## Films with (11-20) faces: selection by surface energy

The aim was to find which of 11 films with (11-20) faces had a surface energy of 1.8 J/m², within 0.1 J/m². The surface energy was calculated with PET-OMAD-S in UPET for one candidate at a time.

The following table records the mean nearest-neighbour distance of the candidates, taken from calculations made earlier.

```
candidate         crystal structure    film  mean nearest-neighbour distance (Å)
BN(11-20)                  wurtzite  12.8 Å                                 1.52
GaInAs2(11-20)                 P3m1  10.4 Å                                 2.50
MgHgTe2(11-20)                  R3m   9.2 Å                                 2.75
HfNb2(11-20)                  P-3m1   9.4 Å                                 2.74
HfNbCN(11-20)                   R3m   8.0 Å                                 2.13
ScNbC2(11-20)                  R-3m   4.8 Å                                 2.16
NiRuGe4(11-20)                 R-3m   8.1 Å                                 2.41
Ga2InSbP2(11-20)               P3m1   4.1 Å                                 2.39
VSiC2(11-20)                    R3m   7.7 Å                                 1.86
InSb(11-20)                wurtzite   6.9 Å                                 2.80
Ti2Sn(11-20)               P6_3/mmc   9.4 Å                                 2.75
```

Among films with (11-20) faces, a larger mean nearest-neighbour distance had been found mostly to go with a lower surface energy in earlier results. The search made use of this trend.

The first candidate was BN(11-20), whose surface energy came out as 2.5 J/m².

Being too high, the result led to the choice of VSiC2(11-20), a crystal with a larger mean nearest-neighbour distance of 1.86 Å, which yielded 2.3 J/m².

A straight line through the last two results put the target at a mean nearest-neighbour distance of about 2.71 Å. Of the candidates left, HfNb2(11-20) came nearest, at 2.74 Å, and it gave 1.8 J/m².

The value agreed with the target of 1.8 J/m², so this crystal was taken as the one sought.